This entry records a search among 9 crystals of four elements for one with a transverse speed of sound of 1.63 km/s, to within 0.09 km/s. Candidates are calculated one after another using PET-OMat-S+D3(BJ) in UPET 0.3.1. The mean nearest-neighbour distance of each candidate is known from earlier calculations and is listed below.

| candidate | structure | mean nearest-neighbour distance (Å) |
|---|---|---|
| Mg2Hg2SeS3 | Fmm2 | 2.485 |
| Al4GaSb4As | Cm | 2.581 |
| YScIn2N4 | R3m | 2.317 |
| Cd6Te2SeS3 | P31m | 2.599 |
| Ga4SbAsP2 | Pm | 2.407 |
| In4BSb3As2 | Cm | 2.490 |
| SrAlInS4 | Ama2 | 2.404 |
| Mg2Cd2HgSe5 | C2 | 2.589 |
| Sc2AlIn2N5 | R3m | 2.217 |

In earlier work on crystals of four elements, crystals with a larger mean nearest-neighbour distance have mostly shown a lower transverse speed of sound. The next candidate is chosen with this in mind.

First, Sc2AlIn2N5 was calculated, giving 4.46 km/s.

The result exceeds the target. The next candidate is therefore Al4GaSb4As, whose mean nearest-neighbour distance is larger at 2.581 Å. Its result was 2.63 km/s.

The value lies above the target. The next calculation was for Cd6Te2SeS3, which has a larger mean nearest-neighbour distance (2.599 Å), and the result was 1.49 km/s.

The value lies below the target. The next calculation was for Mg2Cd2HgSe5, which has a smaller mean nearest-neighbour distance (2.589 Å), and the result was 1.65 km/s.

The result matches the target of 1.63 km/s, so this is the crystal that was looked for. The search took four runs.